The task is to find the share of Br replaced by Cl at which the volume per atom of CsSnBr3 (Pnma) reaches 33.046 Å³, within 0.100 Å³. Each run is a rev-vdW-DF2 calculation in CP2K 2026.2. Only the settings 0, 16.7, 58.3, 91.7 and 100 % are supported for runs.

Starting at 100 %, the run returns 32.699 Å³. Only settings on one side of the first run remain, since that run sat at the end of the range and fell below the target. Running 91.7 % gives 33.059 Å³. This value is close enough to the target, and the search stops here. An interpolation between the runs puts the exact target of 33.046 Å³ near 92.00 %.